Screening crystals that contain niobium for a target formation energy

This search looks among 12 crystals that contain niobium for a formation energy of -1.325 eV/atom within 0.050 eV/atom. Candidates are taken one by one, and each is calculated with r2SCAN in GPAW 26.7.0. The table gives the known mean atomic mass of every candidate.

| candidate | structure | mean atomic mass (u) |
|---|---|---|
| TiTaNb2Ru4 | Amm2 | 102.36 |
| Hf2TiNbSi8 | Pmm2 | 60.20 |
| ZrHf2NbSi4 | Pmm2 | 81.68 |
| TaNb4W2Mo3 | Amm2 | 120.81 |
| Nb2Pd3Te8 | Pbam | 117.37 |
| TiNbW2Si4 | Pmm2 | 77.60 |
| Ti4Nb2CN5 | P-3m1 | 38.28 |
| Nb8C5 | R-3m | 61.79 |
| TiTaNbAl5 | P4/mmm | 57.08 |
| Ta3NbRu4 | Pmmm | 130.00 |
| TaNbRu6 | P4/mmm | 110.03 |
| HfTi2Nb2C2N3 | Imm2 | 52.61 |

Among crystals that contain niobium, a higher mean atomic mass has mostly gone with a higher formation energy in earlier results. This guides which candidate to try next.

The search begins with Ti4Nb2CN5, for which the formation energy is -1.494 eV/atom. The result is too low. Going to a higher mean atomic mass leads us to HfTi2Nb2C2N3 (mean atomic mass 52.61 u), with a result of -1.324 eV/atom. The result is within the tolerance, so this is the crystal we were looking for.